A search by minimum direct gap among crystals with the cubic perovskite structure

Question: which of 12 crystals with the cubic perovskite structure has a minimum direct gap of 3.5 eV, within 0.2 eV? The minimum direct gap is calculated with LDA in Elk, one candidate at a time. The atomic positions and cells were relaxed with PBEsol before this step. For each candidate the mean atomic mass is available in advance:

| candidate | mean atomic mass (u) |
|---|---|
| CsGeI3 | 117.2 |
| CsCdCl3 | 70.3 |
| SrHfS3 | 72.5 |
| CsCaF3 | 46.0 |
| BaLiCl3 | 50.1 |
| SrTiO3 | 36.7 |
| SrZrO3 | 45.4 |
| PbZrO3 | 69.3 |
| CsSrF3 | 55.5 |
| BaZrO3 | 55.3 |
| CsHgF3 | 78.1 |
| CsPbF3 | 79.4 |

The choice rests on earlier results for crystals with the cubic perovskite structure. In these, the minimum direct gap mostly falls as the mean atomic mass rises. The search begins with CsGeI3, whose minimum direct gap is 0.4 eV. The value falls short. The choice moves to a lower mean atomic mass: CsPbF3, at 79.4 u. It gives 2.6 eV. By a linear estimate the target lies at a mean atomic mass near 63.9 u. Among those left, PbZrO3 is closest (69.3 u). Its result: 2.4 eV. The result for PbZrO3 moved away from the target. This goes against the rule of thumb. So the mean atomic mass is not all that counts. The search goes on. Since the result is too low, the next candidate has a lower mean atomic mass. This is BaZrO3, with 55.3 u. Its result: 3.3 eV. The result is within the tolerance. The search ends with this crystal.